### A search of crystals that contain indium for a specified volume per atom

This section identifies a crystal among 10 crystals that contain indium whose volume per atom equals 21.575 Å³ within 0.900 Å³. Each candidate is calculated in turn with MACE-MPA-0 in MACE.

The table below lists the mean atomic mass, which we know in advance for all candidates.

| candidate | structure | mean atomic mass (u) |
|---|---|---|
| AlGaIn2Sb4 | Pm | 101.7 |
| AlGa3In4O12 | R3 | 44.4 |
| InAgBr2 | P-3m1 | 95.6 |
| InGe2SbTe5 | Cm | 113.3 |
| Al3Ga3In2N8 | P-4 | 39.5 |
| GaInB2N4 | Pm | 32.8 |
| Zn2Al3InO8 | R-3m | 32.5 |
| Ga3In2P5 | R3m | 59.4 |
| MgGa2In2CdO8 | Cm | 45.3 |
| InGe4BiSb2Te10 | Pm | 118.5 |

In earlier results for crystals that contain indium, crystals with a higher mean atomic mass mostly show a larger volume per atom. The search relies on this trend.

Our first calculation, for AlGaIn2Sb4, gives 32.917 Å³. This is too high, so we turn to a crystal with a lower mean atomic mass: Ga3In2P5, with a mean atomic mass of 59.4 u, gives 23.220 Å³. From a straight line through the two most recent results, the target corresponds to a mean atomic mass of about 52.2 u. The closest remaining crystal is MgGa2In2CdO8 (45.3 u), with a result of 12.722 Å³. After three runs, we close the search without a suitable crystal. To meet the target of 21.575 Å³, the crystal needs a mean atomic mass between 45.3 u and 59.4 u according to the data and the search rule. No remaining candidate falls in this interval, and Ga3In2P5 comes closest at 23.220 Å³.